The question here is which of 10 crystals that contain selenium has a density of states near the Fermi level of 0.52 states/eV per atom, within 0.02 states/eV per atom. The density of states near the Fermi level is calculated with rev-vdW-DF2 in VASP, for one candidate at a time.

Previous calculations have already established the volume per atom of the candidates, and these values are listed here.

```
candidate           volume per atom (Å³)
TiPtSe4 (P-3m1)                   21.500
TaPt2Te3Se3 (P3m1)                24.158
Zr3Te2Se4 (P-3m1)                 26.584
HfPt2Se6 (P-3m1)                  22.344
ReSnSe4 (P-3m1)                   23.216
FeNiTeSe (Pmm2)                   19.507
NbMoSe4 (Cm)                      20.863
Ga4Te5Se (R-3m)                   25.871
Ni4Te3Se (P4mm)                   19.569
VPtSe2S2 (P-3m1)                  19.366
```

Earlier results for crystals that contain selenium show that those with a larger volume per atom mostly have a lower density of states near the Fermi level. This guides the choice among the candidates.

A first calculation, for HfPt2Se6, gives 0.12 states/eV per atom.

To raise the result, a crystal with a smaller volume per atom is chosen, namely VPtSe2S2 at 19.366 Å³, and it yields 0.52 states/eV per atom.

With this value inside the tolerance, the crystal in question has been found.